We look among 10 crystals that contain arsenic for a maximum zone-centre phonon frequency without LO shift of 257 cm⁻¹, within 7 cm⁻¹. The maximum zone-centre phonon frequency without LO shift is computed for a single candidate at a time, using LDA in CP2K.

The mean nearest-neighbour distance of every candidate is already known from earlier calculations. Here they are.

| candidate | mean nearest-neighbour distance (Å) |
|---|---|
| ScAsTe2Se (R3m) | 2.7592 |
| SiPbAs2 (R3m) | 2.4288 |
| GaAs (wurtzite) | 2.4308 |
| GePbAs2 (R3m) | 2.4847 |
| Al2InBiAs2 (P3m1) | 2.5441 |
| Al2AsP (Pmn2_1) | 2.3709 |
| GaCuAsCl (R3m) | 2.4930 |
| AlGa2SbAs2 (Imm2) | 2.4806 |
| GaIn3As2P2 (Pmm2) | 2.4747 |
| InSbAsN (P3m1) | 2.3283 |

Earlier results for crystals that contain arsenic show a pattern. Those with a larger mean nearest-neighbour distance mostly have a lower maximum zone-centre phonon frequency without LO shift. This guides the choice of the next candidate. The first candidate is SiPbAs2. Its maximum zone-centre phonon frequency without LO shift comes out at 448 cm⁻¹. Too high. Al2InBiAs2 has a larger mean nearest-neighbour distance, namely 2.5441 Å, so it comes next. It gives 337 cm⁻¹. The result is above the target. We turn to a crystal with a larger mean nearest-neighbour distance: ScAsTe2Se, at 2.7592 Å. Its result is 259 cm⁻¹. That is close enough to 257 cm⁻¹. The search among the crystals ends here.